At which shear strain between [010] and [001] does the mean nearest-neighbour distance of GeSnS4 (P2/m) reach 2.416 Å, within 0.002 Å? Calculations with LDA in CP2K answer this. Calculations are available only at 0, +2.25, +4.5 and +6.75 %.

First run: 0 %, with 2.438 Å. With the first run at an extreme setting giving too high a value, the search can continue on one side only. It continues with +2.25 %, which gives 2.428 Å. The last two runs, joined by a straight line, reach the target at about +4.9 %. The run at +4.5 %, the nearest setting, yields 2.417 Å. The target 2.416 Å is met within the tolerance, which ends the search after three runs.